The search covers 12 crystals of the CdI2 type. The goal is an elastic constant C11 of 111.08 GPa, within 5.00 GPa. One by one, candidates get an LDA calculation in SIESTA 5.4.2. Earlier calculations supply one number per candidate: its mean nearest-neighbour distance. The table gives these numbers.

| candidate | mean nearest-neighbour distance (Å) |
|---|---|
| PtS2 | 2.382 |
| ZrS2 | 2.534 |
| TaS2 | 2.442 |
| PtTe2 | 2.704 |
| PtSe2 | 2.526 |
| SnS2 | 2.587 |
| MgI2 | 2.903 |
| NbS2 | 2.454 |
| GeSe2 | 2.587 |
| NaGe2 | 2.665 |
| SnSe2 | 2.732 |
| WS2 | 2.406 |

Among crystals of the CdI2 type, a larger mean nearest-neighbour distance mostly goes with a lower elastic constant C11, according to earlier results. The search uses this to pick the next candidate.

The first candidate is NaGe2. Its elastic constant C11 comes out at 101.52 GPa.

The result is below the target. We turn to a crystal with a smaller mean nearest-neighbour distance: GeSe2, at 2.587 Å. Its result is 113.13 GPa.

That is close enough to 111.08 GPa. The search among the crystals ends here.